A crystal with a chosen elastic constant C12 among crystals of space group P3m1

The goal here is to find, among 11 crystals of space group P3m1, one with an elastic constant C12 of 24.63 GPa, within 1.00 GPa. Candidates were calculated one after another with rev-vdW-DF2 in VASP 6.6.1.

Earlier calculations give the following values of mean nearest-neighbour distance for the candidates.

| candidate | mean nearest-neighbour distance (Å) |
|---|---|
| BaIBr | 3.309 |
| Hf2Se3S | 2.630 |
| SnSeS | 2.657 |
| NbPtSe2S2 | 2.490 |
| CdPb2I6 | 3.173 |
| HfPtS4 | 2.470 |
| HfSnS4 | 2.567 |
| Ge3Te2Se | 2.796 |
| CdPb2Br6 | 2.974 |
| CdPb2Cl6 | 2.835 |
| Ag2PbPI | 2.680 |

Among crystals of space group P3m1, a larger mean nearest-neighbour distance has mostly gone with a lower elastic constant C12 in earlier results, and the search uses this.

1. The search begins with CdPb2Br6, which gives 16.03 GPa.
2. Below the target, so the search turns to a smaller mean nearest-neighbour distance. For Ge3Te2Se, with a mean nearest-neighbour distance of 2.796 Å, the result is 20.50 GPa.
3. The last two results, joined by a straight line, suggest a mean nearest-neighbour distance of about 2.632 Å. The nearest candidate still available is Hf2Se3S at 2.630 Å. It gives 24.81 GPa.

The search is finished: this is the crystal that was sought, found after three runs.